## Finding the strain along [010] under uniaxial stress that gives SnPb3S4 (Pmm2) its wanted density

This search asks at which strain along [010] under uniaxial stress SnPb3S4 (Pmm2) reaches a density of 6.868 g/cm³, within 0.006 g/cm³. VASP 6.6.1 with rev-vdW-DF2 supplies the values. The available runs use -2.4, -1.2, 0, +1.2 and +2.4 %, and nothing lies in between.

We start at 0 % and obtain 6.903 g/cm³.
At this point the value is too high. The next run uses +1.2 %, because stretching a crystal usually lowers its density, and it gives 6.869 g/cm³.
The search ends here, since the result matches 6.868 g/cm³ within the tolerance.